# Finding the biaxial strain in the (001) plane that gives RbCaInP2 (P-4m2) a chosen density

Let's find the biaxial strain in the (001) plane at which the density of RbCaInP2 (P-4m2) hits 3.016 g/cm³, within 0.009 g/cm³. We use MACE with MACE-MPA-0 for each run. The settings we can run are -2.4, -1.2, 0, +1.2 and +2.4 %, and those are the only ones available to us.

First we try 0 %. The result is 2.924 g/cm³. The value so far is too low. We know that stretching a crystal usually lowers its density, so the next setting should be on the side this points to. That is −2.4 %, and it gives 3.014 g/cm³. Close enough, so no further runs are needed.